This section follows a search through 15 crystals that contain chlorine for a band gap of 0.9 eV, with a tolerance of 0.2 eV, where each candidate was calculated in turn with r2SCAN in GPAW 26.7.0.

Previous calculations supply the formation energy for all candidates, listed in the table that follows.

| candidate | structure | formation energy (eV/atom) |
|---|---|---|
| LiCl | NiAs type | −1.95 |
| AlCdS2Cl | P2/m | −0.95 |
| CaMgNCl | I-4m2 | −1.32 |
| KClO3 | R3m | −0.76 |
| Ba2Cl2O | Cmmm | −2.76 |
| Mg2PCl | P-6m2 | −1.13 |
| Cs2SnPbCl6 | Fm-3m | −1.70 |
| CsTl3Sn2Cl12 | P-4m2 | −1.38 |
| In2ICl | P4/mmm | −0.71 |
| RbAgCl2 | P-3m1 | −1.36 |
| Cu2H3ClO3 | R-3m | −0.83 |
| Cs2Pb2Br5Cl | I4/mmm | −1.63 |
| KNaCl2 | P4/mmm | −2.12 |
| Sr2Cl2O | Cmmm | −2.74 |
| Fe4AsC2Cl | P-6m2 | 0.25 |

Since earlier results for crystals that contain chlorine mostly pair a higher formation energy with a smaller band gap, candidates were chosen with this in mind.

The search begins with RbAgCl2, which gives a band gap of 3.1 eV. To bring the value down, the search moves to a higher formation energy and takes KClO3 (−0.76 eV/atom), which gives 5.4 eV. With KClO3, the value moves away from the target rather than toward it, so the formation energy cannot be the whole story. The search therefore continues. Being too high, the result leads to Fe4AsC2Cl, a candidate with a higher formation energy of 0.25 eV/atom. Its calculation gives 0.0 eV. Since the result lies below the target, the next candidate has a lower formation energy. It is In2ICl, at −0.71 eV/atom, and it gives 1.0 eV. This is the crystal the search was looking for, so no further candidates were examined.